Among 13 crystals of four elements, the search looks for a maximum zone-centre phonon frequency without LO shift of 333.6 cm⁻¹, within 20.0 cm⁻¹. Each candidate is calculated in turn with r2SCAN in the unnamed code.

The volume per atom of each candidate, known from earlier calculations:

\begin{tabular}{lr}
\hline
candidate & volume per atom (Å³) \\
\hline
CaTi2PbO6 (Pmm2) & 13.0 \\
SrHfAl2O6 (I-42m) & 10.1 \\
Ga2In4As3P3 (P3m1) & 25.2 \\
AlGaIn2N4 (R3m) & 13.2 \\
KLaHfO4 (P4/nmm) & 15.7 \\
Ba2LaTaO6 (C2/m) & 16.2 \\
Mg2GaAgTe4 (I-42m) & 32.3 \\
LiTa2AgS6 (R3) & 19.8 \\
TiTaNb2C4 (I-4m2) & 11.0 \\
Zr2TaC2N (P-3m1) & 12.0 \\
Cd2HgSe2S (I-4m2) & 27.9 \\
Gd4BiSbC4 (P4/mmm) & 20.8 \\
ZnAu2GeTe4 (I-4) & 29.9 \\
\hline
\end{tabular}

Earlier results for crystals of four elements show that those with a larger volume per atom mostly have a lower maximum zone-centre phonon frequency without LO shift. This guides the choice here.

For TiTaNb2C4, the first candidate, the result is 649.0 cm⁻¹.

Above the target. A larger volume per atom is tried with Gd4BiSbC4 (20.8 Å³), which gives 535.4 cm⁻¹.

The result exceeds the target, so the search moves to a larger volume per atom: Cd2HgSe2S (27.9 Å³) yields 251.2 cm⁻¹.

Joining the last two results by a straight line points to a volume per atom of about 25.8 Å³. Among the rest, Ga2In4As3P3, at 25.2 Å³, is closest. Its result is 364.2 cm⁻¹.

After four runs, the search stops without a result. The results so far and the rule behind the search put the volume per atom of the wanted crystal between 25.2 Å³ and 27.9 Å³. No untried candidate lies in that range. The closest result was Ga2In4As3P3, with 364.2 cm⁻¹.